## Strain along [001] under uniaxial stress as a means to set the mean nearest-neighbour distance of Ti2W5 (Fmmm)

At which strain along [001] under uniaxial stress does the mean nearest-neighbour distance of Ti2W5 (Fmmm) reach 2.747 Å, within 0.001 Å? We answer this with PET-MAD-S 1.6 calculations in UPET 0.3.1. The accessible settings are restricted to -0.75, 0, +0.75 and +1.5 %.

The run at 0 % returns 2.737 Å.

The current value is too low, and stretching a crystal usually moves its atoms apart. The search therefore moves to +0.75 %, with 2.747 Å.

This is within tolerance, and the search ends.